The question is which of 15 crystals of space group P-3m1 that contain phosphorus has an elastic constant C12 of 58.2 GPa, within 4.0 GPa. The elastic constant C12 is calculated with PET-OMat-S in UPET, one candidate at a time.

Earlier calculations give the formation energy for every candidate. They are listed here.

<table>
<tr><th>candidate</th><th>formation energy (eV/atom)</th></tr>
<tr><td>BaCd2P2</td><td>-0.5944</td></tr>
<tr><td>BaSrIn4P4</td><td>-0.5979</td></tr>
<tr><td>VCrP2</td><td>-0.6769</td></tr>
<tr><td>BaSrPt2AsP</td><td>-1.0122</td></tr>
<tr><td>NiMoP2</td><td>-0.5316</td></tr>
<tr><td>MnMoP2</td><td>-0.5605</td></tr>
<tr><td>Al2PN</td><td>-0.2811</td></tr>
<tr><td>MnNiP2</td><td>-0.4802</td></tr>
<tr><td>TiMnP2</td><td>-0.8475</td></tr>
<tr><td>CrNiP2</td><td>-0.4563</td></tr>
<tr><td>Mg3P2</td><td>-0.6480</td></tr>
<tr><td>NiWP2</td><td>-0.3941</td></tr>
<tr><td>NaLi2LaP2</td><td>-0.9432</td></tr>
<tr><td>Ta2NbP3</td><td>-0.4720</td></tr>
<tr><td>CaMg2P2</td><td>-0.9725</td></tr>
</table>

For crystals of space group P-3m1 that contain phosphorus, earlier data link formation energy and elastic constant C12. A higher formation energy mostly comes with a higher elastic constant C12. The search follows this link.

Candidate one is CaMg2P2. Its calculated elastic constant C12 is 37.8 GPa.

This lies below the target. Next is TiMnP2, whose formation energy is higher, at -0.8475 eV/atom. Its result is 60.5 GPa.

The result is within the tolerance of the target. This crystal is the answer, found after two runs.